At what strain along [111] under uniaxial stress does the mean nearest-neighbour distance of ZnIn2O4 (spinel) reach 2.0972 Å, within 0.0004 Å? Calculations with CHGNet 0.3.0 in the chgnet package are used to answer this. The settings open to calculation are restricted to -1, 0, +1 and +2 %.

The initial run is made at 0 % and gives 2.0953 Å. The value so far is too low. Since stretching a crystal usually moves its atoms apart, the next setting is +1 %, which gives 2.0974 Å. That result lies within the tolerance, and the search is complete. The runs, interpolated, put exactly 2.0972 Å at a setting of about +0.90 %.